We look for the strain along [010] under uniaxial stress that brings the effective electron mass of MoPb2O5 (C2/m) to 1.07 mₑ (tolerance 0.01 mₑ), calculating with LAK in VASP 6.6.1. The geometries used here had been relaxed with r2SCAN first. Keep in mind that runs are restricted to -2, -1, 0, +1 and +2 %.

At 0 %, the result is 1.04 mₑ. That falls short of the target. A second run at −2 % should show the direction, and it gives 1.00 mₑ. That moved the wrong way. We switch to the other side and try +1 %, which gives 1.07 mₑ. This meets the target, and we stop.